In this example, runs with r2SCAN in the unnamed code are made at different settings of thickness of a film with (101) faces until the mean nearest-neighbour distance of IrO2 (rutile) lies within 0.0010 Å of 1.9329 Å. Only the settings 5.2, 7.7, 10.3 and 12.9 Å can be computed.

The first run, at 5.2 Å, gives 1.9088 Å.

Since the first run sat at the end of the available range and fell short of the target, the remaining candidates all lie on one side. 10.3 Å is taken next and yields 1.9334 Å.

The answer is therefore 10.3 Å, which gives 1.9334 Å. The search required two runs.